To find which of 11 crystals that contain zinc reaches a band gap of 3.268 eV, to within 0.100 eV, the candidates go through r2SCAN+D3(BJ) calculations in the unnamed code one at a time.

The following table lists the formation energy of the candidates, known from earlier calculations.

| candidate | structure | formation energy (eV/atom) |
|---|---|---|
| Zn2Hg2TeSe2S | R3m | −0.4398 |
| ZnCu2SnO4 | P4mm | −0.8761 |
| Mg3Zn2O5 | R-3m | −2.4499 |
| ZnAl3GaCdO8 | R3m | −2.5939 |
| Zn2AlAgSe2S2 | Fmm2 | −0.8652 |
| ZnCdSn2O4 | P4/nmm | −1.2216 |
| ZnGa2O4 | spinel | −2.0448 |
| Zn2AlAgS4 | I-42m | −0.9836 |
| ZnS | R3m | −1.0305 |
| ZnP2 | Pna2_1 | −0.3140 |
| ScZnGaO4 | Imma | −2.6010 |

Within crystals that contain zinc, earlier results link a higher formation energy to a smaller band gap in most cases. That link steers the choice. The first candidate is ScZnGaO4, with a band gap of 3.403 eV. The result is too high. Aiming lower, we pick a candidate with a higher formation energy, namely Mg3Zn2O5 with −2.4499 eV/atom, and obtain 3.751 eV. Here the rule of thumb fails: Mg3Zn2O5 takes the result away from the target. Clearly the formation energy is not the whole story, and the search goes on. Since the result is too high, the search turns to ZnGa2O4, whose formation energy is higher at −2.0448 eV/atom. Its result is 3.308 eV. The value lies within the tolerance, which makes this crystal the answer to the search.